The task is to find, among 9 sheets that contain tungsten, one whose effective hole mass equals 0.73 mₑ to within 0.04 mₑ. Candidates are calculated one after another with r2SCAN+D3(BJ), using VASP.

The table below lists the candidates together with their band gap, as obtained in earlier calculations.

```
candidate          form  band gap (eV)
W4Se7S     single layer           1.70
WMoSe2S2       5 layers           1.04
W3SeS5         2 layers           1.36
WMoTe2S2       3 layers           1.14
W3MoTeS7       2 layers           1.09
W2SeS3     single layer           1.89
W2TeSe3    single layer           1.55
WMo3S8         2 layers           1.30
WS2            4 layers           1.28
```

The choice of candidates is guided by a trend seen in earlier results for sheets that contain tungsten, in which a larger band gap is mostly accompanied by a smaller effective hole mass.

The search starts with W3MoTeS7, which gives 1.30 mₑ.

Too high, then. Moving to a larger band gap leads to W2TeSe3 (1.55 eV), for which the calculation returns 0.44 mₑ.

A linear estimate from the last two results gives a band gap of about 1.39 eV. W3SeS5 is nearest among those left. Its band gap is 1.36 eV, and it gives 1.04 mₑ.

The results gathered so far, read alongside the guiding rule, place the band gap of the sought crystal somewhere between 1.36 eV and 1.55 eV. No untested candidate sits within those bounds, and so the search ends here. The closest value came from W2TeSe3, with 0.44 mₑ.